Objective: find the biaxial strain in the (0001) plane at which the strain normal to the plane of La3AgGeS7 (P6_3) reaches −1.79 % within 0.20 %. Each run is a SevenNet-0+D3(BJ) calculation in SevenNet. Runs are available only at the following settings: -2, -1, +1 and +2 %.

Run 1, at +1 %: −0.84 %. The current result is too high. It is known that a crystal that is stretched in a plane usually gets thinner across it. Accordingly, +2 % is chosen next. Result: −1.67 %. The result agrees with the target of −1.79 % within the tolerance. The search is complete after two runs.